Using GPAW with PBEsol, we calculate the minimum direct gap of 14 crystals that contain aluminium one at a time until one comes within 0.100 eV of 2.923 eV. We used crystal structures relaxed earlier with r2SCAN. Each candidate's mean atomic mass is known in advance, as the following table shows.

| candidate | structure | mean atomic mass (u) |
|---|---|---|
| BeAl2SiP4 | I-42m | 27 |
| AlIn3P4 | Pm | 62 |
| AlPO4 | I-4 | 20 |
| YAlO3 | P3m1 | 33 |
| AlCuSeS | Pmm2 | 50 |
| Al2Ga3Sb5 | C2 | 87 |
| AlIn3N4 | Cm | 53 |
| AlGaTe2 | I4/mcm | 88 |
| AlIn3P4 | Cm | 62 |
| ZnAlSbTe | R3m | 85 |
| Ba2TaAlO6 | P4/mmm | 58 |
| AlGa2Sb2P | P3m1 | 73 |
| Al2Ga3Sb5 | Imm2 | 87 |
| AlInAs2 | R3m | 73 |

Among crystals that contain aluminium, earlier results indicate that the mean atomic mass and the minimum direct gap tend to move in opposite directions. This is used to guide the choice.

1. Starting with AlGa2Sb2P, the calculation gives 0.146 eV.
2. Too low, so a lower mean atomic mass is called for. The next choice is YAlO3, at 33 u, and it yields 2.921 eV.

This candidate meets the target. For YAlO3 we obtain 2.921 eV, and the search ends after two runs.